# Which pressure gives MgAlInO4 (R3m) the wanted mean nearest-neighbour distance

This search finds the pressure that gives MgAlInO4 (R3m) a mean nearest-neighbour distance of 1.9263 Å, within 0.0010 Å. Each run is an r2SCAN calculation in the unnamed code. The accessible settings are limited to 0, 1.5, 3 and 4.5 GPa.

Run one, at 3 GPa: 1.9285 Å. The value so far is too high. Since pressure usually brings the atoms closer together, the next run uses 4.5 GPa, which gives 1.9235 Å. The settings 3 GPa and 4.5 GPa are neighbours, and the target of 1.9263 Å falls between their results. Neither is within tolerance. The best available is 3 GPa, with 1.9285 Å. Interpolation between the two suggests about 3.7 GPa.